Out of 10 crystals that contain indium, one with an elastic constant C12 of 45 GPa is wanted, within 4 GPa. The elastic constant C12 of each candidate is calculated separately, with PBEsol in the unnamed plane-wave code. The following table gives the volume per atom of the candidates, based on earlier calculations.

```
candidate	structure	volume per atom (Å³)
MgIn2O4	spinel	12.806
Al2InN3	P-3m1	9.701
In2CuRh	P4/mmm	16.303
ScAlGaInO6	R3	10.558
InCuAgPd	F-43m	15.669
InP	rock salt	20.320
In2SbP	R3m	29.831
AlInCdO4	R3m	12.219
AlIn2Sb2P	P3m1	29.527
AlIn4As3P2	I-4m2	25.898
```

In earlier results for crystals that contain indium, the volume per atom and the elastic constant C12 mostly move in opposite directions, so that a larger volume per atom tends to mean a lower elastic constant C12. The candidates are picked with this in mind. The search begins with MgIn2O4. Its elastic constant C12 is 111 GPa. That is too high. A candidate with a larger volume per atom is needed, so InP (20.320 Å³) comes next and gives 44 GPa. The result lies within the tolerance, which makes this the crystal the search set out to find.